# Finding the biaxial strain in the plane normal to [001] that gives WC (P-6m2) a chosen shortest interatomic distance

Using PBE in the unnamed plane-wave code, we look for the biaxial strain in the plane normal to [001] that brings the shortest interatomic distance of WC (P-6m2) to 2.227 Å, within 0.002 Å. The set of possible runs is fixed: -2.07, -1.94, -1.5, 0 and +2.15 %.

At −1.94 %, the first value obtained is 2.189 Å. The current value is too low. It is known that stretching a crystal usually moves its atoms apart, so −1.5 % is the sensible next step. The run at −1.5 % gives 2.193 Å. On a straight line through the two most recent points, the target would be met at about +2.24 %. The closest available setting, +2.15 %, gives 2.228 Å. The result lies within the tolerance, which ends the search after three runs.